# A crystal with the wanted effective electron mass among crystals that contain cadmium

Target: an effective electron mass of 0.05 mₑ, within 0.01 mₑ, for one of 11 crystals that contain cadmium. Calculations are done one at a time with LDA in SIESTA. All calculations start from structures relaxed with r2SCAN.

The table below gives the band gap of the candidates as found in earlier calculations.

```
candidate,structure,band gap (eV)
MgZnCd3Te5,R3m,0.8
Al4CdAs4S,R3m,1.5
Al4CdAs4Te,R3m,0.6
ZnCd4Te4Se,R3m,0.3
MgCd4Te4S,Cm,0.8
ZnCd2WN4,Pc,1.5
Al4CdAs4Se,R3m,1.5
Cd2SeS,Cm,0.7
Sc4ZnCdO8,F-43m,3.0
ZnCdGe2O6,R3,1.2
Zn2Cd4Te5Se,Pmm2,0.5
```

Guide for the choice: in earlier results for crystals that contain cadmium, band gap and effective electron mass mostly rise together.

First candidate: MgZnCd3Te5, with an effective electron mass of 0.07 mₑ. The result is above target. Next comes Cd2SeS, whose band gap is smaller at 0.7 eV, and it gives 0.08 mₑ. The rule of thumb fails for Cd2SeS: its result lies further off. The band gap is only a rough guide. To bring the value down, Al4CdAs4Te is chosen (band gap 0.6 eV, smaller). Result: 0.09 mₑ. Contrary to the guide, Al4CdAs4Te gives a result further from the target. The search goes on with the band gap as a rough pointer only. Since the value is too high, a crystal with a smaller band gap is chosen next. This is Zn2Cd4Te5Se, with 0.5 eV, and it gives 0.05 mₑ. That matches. Search done after four runs.